# Screening crystals that contain tantalum for a target density

The question is which of 11 crystals that contain tantalum has a density of 5.948 g/cm³, within 0.300 g/cm³. I calculate the density for one candidate at a time with r2SCAN+rVV10 in VASP 6.6.1.

Known beforehand is the mean atomic mass of each candidate, as listed here:

| candidate | structure | mean atomic mass (u) |
|---|---|---|
| TaSi3Ge2C2 | P3m1 | 54.3 |
| TaNbSi2 | P4/mmm | 82.5 |
| Sr2HfTaO6 | P4/mmm | 63.1 |
| TaS2 | P6_3/mmc | 81.7 |
| TiTaO4 | R-3m | 48.8 |
| TaNb3N4 | R-3m | 64.5 |
| TaRu | CsCl type | 141.0 |
| HfTaNi6 | P-6m2 | 88.9 |
| Ta4TeS7 | R3m | 89.7 |
| YTaO4 | I-4m2 | 55.6 |
| TaCoRhRu | Pmmm | 111.0 |

I guide the choice by a trend seen in earlier results for crystals that contain tantalum: those with a higher mean atomic mass mostly have a higher density. My first calculation is for YTaO4. It gives 6.301 g/cm³. Too high. The next candidate has a lower mean atomic mass: TaSi3Ge2C2 (54.3 u). The result is 6.090 g/cm³. With this crystal the target is met, and I end the search after two runs.